Among 14 crystals of space group I-4, one with a minimum direct gap of 3.931 eV (tolerance 0.300 eV) is wanted. Candidates are calculated singly with HSE06 in VASP 6.6.1. The geometries used here were relaxed with PBEsol in a separate step.

The table below lists the known mean atomic mass for every candidate.

\begin{tabular}{lr}
\hline
candidate & mean atomic mass (u) \\
\hline
BPO4 & 18 \\
BaSrHfTiO6 & 55 \\
GaPO4 & 27 \\
Mg2SiSnN4 & 31 \\
ZrSi5N8 & 25 \\
Cu2HgSnSe4 & 95 \\
ZrHfTiSiO8 & 39 \\
Zr2HfTiO8 & 45 \\
CaIn2Te4 & 111 \\
In5AsP4 & 77 \\
AlPO4 & 20 \\
SiGeSn2O8 & 39 \\
GaIn4Sb5 & 114 \\
Al2CuAgTe4 & 92 \\
\hline
\end{tabular}

Earlier results for crystals of space group I-4 show that those with a higher mean atomic mass mostly have a smaller minimum direct gap. This guides the choice of the next candidate.

1. For GaIn4Sb5, the first candidate, the calculated minimum direct gap is 0.502 eV.
2. The result is below the target. We move to a lower mean atomic mass and try In5AsP4 (77 u), which gives 1.252 eV.
3. Too low. The next candidate, ZrHfTiSiO8, has a lower mean atomic mass of 39 u and gives 5.102 eV.
4. A straight line through the two latest results suggests a mean atomic mass of about 51 u. The next run is for BaSrHfTiO6, at 55 u, and gives 4.132 eV.

The search therefore ends here, with this crystal as the one sought.